Our search covers 12 crystals of four elements. The target is a formation energy of −0.6793 eV/atom with a tolerance of 0.1000 eV/atom. Each step is one calculation with PBEsol in VASP.

For every candidate, the volume per atom is already known from earlier calculations. Here they are.

```
candidate   structure  volume per atom (Å³)
SrCaHf2O6      P4/mmm                  13.6
ZnCd3SeS3          Pm                  24.2
HfTiNb2O8        Cmm2                  11.6
KHSO4          P2_1/c                  14.2
SiGe3As4O2         P1                  20.7
Zr2SiGeO8         I-4                  10.1
Al2Ga2Sb3P        R3m                  26.8
Ba2NbAlO6       Fm-3m                  12.5
CaLiAlF6        P-31m                  11.9
Mg2NbBiN4       I-4m2                  11.9
InAg5BiO6        P312                  14.6
LaNdZr2O7        Imma                  13.8
```

Among crystals of four elements, a larger volume per atom has mostly gone with a higher formation energy in earlier results. This helps us decide which candidate to try. The search opens with Zr2SiGeO8, whose formation energy turns out to be −2.9465 eV/atom. The result falls short of the target. So we look for a larger volume per atom and take SiGe3As4O2, with 20.7 Å³. Its result is −0.4566 eV/atom. We are above the target, so the next crystal should have a smaller volume per atom. KHSO4 fits, with 14.2 Å³, and gives −1.6686 eV/atom. The value is below the target. We therefore choose InAg5BiO6, which has a larger volume per atom of 14.6 Å³, and obtain −0.6640 eV/atom. That value is near enough to the target, and we stop here with this crystal.